The question is which biaxial strain in the (001) plane gives Al3InN4 (Pm) a band gap of 2.20 eV, within 0.01 eV. Runs at several settings with optB88-vdW in Quantum ESPRESSO 7.5 answer it. The structures used here come from an earlier relaxation with PBEsol. For reference, the available settings are 0, +1, +2 and +3 %, and no others.

Starting at 0 %, the calculation gives 2.23 eV.

A value above the target at the outermost setting leaves settings on one side only. The next, +1 %, yields 2.20 eV.

That is close enough to the target of 2.20 eV, and the search stops here.